**Finding the strain along [1-100] under uniaxial stress at which Ga5AsP4 (R3m) attains a chosen uniaxial stress**

I sought the strain along [1-100] under uniaxial stress at which the uniaxial stress of Ga5AsP4 (R3m) reaches 1.591 GPa within 0.200 GPa, using SevenNet-l3i5 calculations in SevenNet. Calculations can be carried out only at the following settings: -1.6, -0.8, +0.8 and +1.6 %.

I began at +0.8 % and obtained 0.795 GPa. Given that more stretching needs more tensile stress, and that the value so far was too low, the appropriate next setting was +1.6 %. At this setting I found 1.592 GPa. This is close enough to 1.591 GPa to fall within the tolerance, so no further runs were needed.